**Search for a target band gap among crystals that contain aluminium**

Among 10 crystals that contain aluminium, we searched for one with a band gap of 2.08 eV to within 0.20 eV. Each candidate was calculated in turn with r2SCAN as implemented in the unnamed code.

The table below lists the mean nearest-neighbour distance of each candidate, taken from earlier calculations.

| candidate | structure | mean nearest-neighbour distance (Å) |
|---|---|---|
| NaLiAl2O4 | C222_1 | 1.844 |
| MgAlGaO4 | Imma | 1.936 |
| TaCrAlC | P6_3mc | 2.193 |
| Al2In2AsP3 | Cmm2 | 2.441 |
| InAlN2 | R-3m | 2.140 |
| YAlInN3 | P3m1 | 2.241 |
| Al2Ni | antifluorite | 2.442 |
| Al7Cu | Fm-3m | 2.785 |
| Sc4Al3Cu | Im-3m | 2.905 |
| Al2NiCu | P4/mmm | 2.498 |

In earlier results for crystals that contain aluminium, crystals whose mean nearest-neighbour distance is larger mostly have a smaller band gap. We rely on this trend when selecting candidates. For the first candidate, NaLiAl2O4, the band gap came out as 4.86 eV. With the result above the target, we turned to YAlInN3, whose mean nearest-neighbour distance of 2.241 Å is larger. It yielded 2.00 eV. It is therefore the crystal that was looked for. The search required two runs.